**Finding the biaxial strain in the (001) plane at which In3Sb2P (I-4m2) reaches a given volume per atom**

The volume per atom of In3Sb2P (I-4m2) depends on the biaxial strain in the (001) plane. We seek the setting that gives 32.303 Å³, within 0.020 Å³, using calculations with PBE+D3(BJ) in CP2K. Runs may be carried out at 0, +0.5, +1 and +1.5 %, and at no other settings.

At +1.5 %, the initial run gives 32.425 Å³. Because stretching a crystal usually gives it more volume, a result that is too high tells us on which side of the current setting to look. The next run uses +1 % and yields 32.300 Å³. This agrees with the target within the tolerance, and the search concludes.